## Selecting a crystal by its electron affinity from among films that contain mercury

The task is to find, among 10 films that contain mercury, a crystal with an electron affinity of 4.36 eV, within 0.04 eV. Candidates are calculated one after another with LDA in CP2K. Structural relaxation was carried out beforehand, with PBEsol.

Values of the band gap from earlier calculations are available for all candidates and are listed below.

```
candidate	crystal structure	film	band gap (eV)
CdHg2S3(11-20)	P3m1	4.2 Å	1.47
HgGeS(11-20)	–	9 Å, Ge at the surface	0.44
HgSnN2(11-20)	P3m1	5.3 Å	0.24
Hg5Ge3Pb2S5(11-20)	–	9 Å, Pb at the surface	0.51
Zn3CdHgSe5(100)	Imm2	6.2 Å	1.21
Hg5Ge3Sn2S5(11-20)	–	9 Å, Sn at the surface	0.49
Zn2HgTe3(11-20)	P3m1	8.8 Å	1.37
ZnHg4Te4Se(11-20)	R3m	4.5 Å	1.55
Ga10Hg5Se6S4(010)	–	9 Å, S at the surface	0.83
Hg5Si2Ge3S5(11-20)	–	9 Å, Si at the surface	0.45
```

Since earlier results for films that contain mercury show that a larger band gap mostly comes with a smaller electron affinity, the candidates are chosen with this in mind. The search opens with CdHg2S3(11-20). Its electron affinity is 4.31 eV. Too low. We move to a smaller band gap and take Zn2HgTe3(11-20), whose band gap is 1.37 eV. The result is 3.85 eV. For Zn2HgTe3(11-20), the value moved away from the target, contrary to the rule of thumb. Evidently the band gap does not decide the outcome alone, and the search goes on. Since the value lies below the target, Ga10Hg5Se6S4(010) follows, with its smaller band gap of 0.83 eV. It yields 4.35 eV. The result falls within the tolerance, and the search among the crystals stops here after three runs.